## A search among single layers for a given electron affinity: progress report

Among 10 single layers, we want one with an electron affinity of 5.3 eV, accepting a deviation of up to 0.1 eV. The candidates are run one by one with PW91 in Quantum ESPRESSO. The crystal structures were relaxed beforehand with r2SCAN, a different method from the one used for these values. The table below lists the band gap of each candidate, taken from earlier calculations.

```
candidate      band gap (eV)
GeS                    1.749
SnS                    1.582
Zr4TeSe3S4             0.327
HfSeS                  0.775
ScTeCl                 2.037
PbS                    1.738
PbBi2Te4               1.002
Pb3Bi2Sb4Te12          0.833
GaTeCl                 2.356
ZrSeS                  0.647
```

A useful guide comes from earlier results for single layers: where the band gap is larger, the electron affinity is mostly smaller.

We started with ScTeCl, which gives 5.0 eV. Since the value is too low, we picked GeS, which has a smaller band gap of 1.749 eV. The result is 3.4 eV. For GeS the value went the wrong way, which shows that the band gap alone does not decide the outcome. Since the value is too low, we picked ZrSeS, which has a smaller band gap of 0.647 eV. The result is 5.3 eV. The result lies close enough to 5.3 eV, which makes this crystal the one we wanted. The search ended after three runs.